Which biaxial strain in its plane gives NbIBrO (single layer) an effective hole mass of 3.681 mₑ, within 0.200 mₑ? We address this with PBEsol calculations in Quantum ESPRESSO 7.5. Calculations are available only at -0.75, 0, +0.75 and +1.5 %.

Our first run uses +0.75 % and returns 2.741 mₑ. The result lies below the target. A second run at +1.5 % is needed to find the direction. It yields 2.285 mₑ.

The last two runs define a straight line. This line meets the target at about −0.80 %. We use −0.75 %, the nearest available setting, and obtain 5.664 mₑ. The values at −0.75 % and +0.75 % lie on either side of the target. A run at 0 % in between yields 3.562 mₑ. With this result inside the tolerance, the search stops.